We search 12 crystals of space group P6_3/m for a density of 2.99 g/cm³, allowing 0.07 g/cm³. The candidates are calculated one after another with MACE-MPA-0, using MACE.

For all candidates, the mean atomic mass is known in advance:

```
candidate  mean atomic mass (u)
SiN2O7                       17
SiAs2O7                      29
SiP2O7                       20
Sr3CrN3                      51
Ga2P3H3O9                    22
Nb3Te4                      113
Al2P3H3O9                    17
SiSb2O7                      38
Sr3MnN3                      51
LaH3O3                       27
PrH3O3                       27
Si3N4                        20
```

Earlier results for crystals of space group P6_3/m show that those with a higher mean atomic mass mostly have a higher density. This guides the choice.

For the first candidate, LaH3O3, the calculation gives 4.34 g/cm³.

Too high. A lower mean atomic mass should help, so the next candidate is SiN2O7, with a mean atomic mass of 17 u. It gives 2.74 g/cm³.

This is too low, so the next candidate should have a higher mean atomic mass: Ga2P3H3O9, with 22 u. It gives 3.00 g/cm³.

This is the crystal we were looking for, so the search ends here.